# Tuning the minimum direct gap of HfSiO4 (I4_1/amd) by pressure

This section determines the pressure at which the minimum direct gap of HfSiO4 (I4_1/amd) reaches 8.04 eV, within 0.03 eV, using HSE06@PBE calculations in GPAW. A relaxation with PBEsol preceded these calculations and supplied the crystal structures. Runs can be carried out at 0, 3, 6 and 12 GPa, and at no other setting.

The opening run is made at 0 GPa and gives 7.83 eV. The value from the first run, made at the end of the available range, is too low. The search accordingly moves to the settings that remain on one side, beginning with 3 GPa, which gives 7.91 eV. Following a straight line through the two latest results leads to about 7.9 GPa. The nearest setting, 6 GPa, produces 7.98 eV. Because the previous step fell short, the setting is advanced to 12 GPa. The result is 8.12 eV. The search ends without a setting that satisfies the tolerance. The results for 6 GPa and 12 GPa, adjacent among the available settings, bracket the target of 8.04 eV without falling within the tolerance of it. The closest result is 7.98 eV, obtained with 6 GPa. A straight line between the two results meets the target near 8.6 GPa.

The following table gives all runs in the order in which they were carried out.

```
pressure (GPa),minimum direct gap (eV)
0,7.83
3,7.91
6,7.98
12,8.12
```